Consider 9 crystals that contain aluminium. Using MACE-MPA-0 in MACE, we calculate the formation energy candidate by candidate until one reaches -0.34 eV/atom within 0.03 eV/atom. Earlier calculations give the volume per atom of each candidate, as listed in the table below.

| candidate | volume per atom (Å³) |
|---|---|
| Al4InAs2P3 (Imm2) | 22.735 |
| TiAl2Mo (Pmmm) | 15.501 |
| AlFePdRh (Pmmm) | 13.981 |
| TiAlCoPt (P4mm) | 13.882 |
| Li2AlAg (F-43m) | 15.587 |
| Sc4AlN5 (R-3m) | 10.898 |
| TaAl10W (P312) | 15.382 |
| TaAl3Ag2 (P4mm) | 16.540 |
| Mg5Al3 (Amm2) | 20.184 |

The search is guided by a trend seen in earlier results for crystals that contain aluminium. In these, the ones with a larger volume per atom mostly have a higher formation energy as well.

For Li2AlAg, our first candidate, the result is -0.25 eV/atom. The value lies above the target, so the next candidate should have a smaller volume per atom. We take TiAl2Mo, with 15.501 Å³, and obtain -0.32 eV/atom. The result meets the condition, so this is the crystal sought, found after two runs.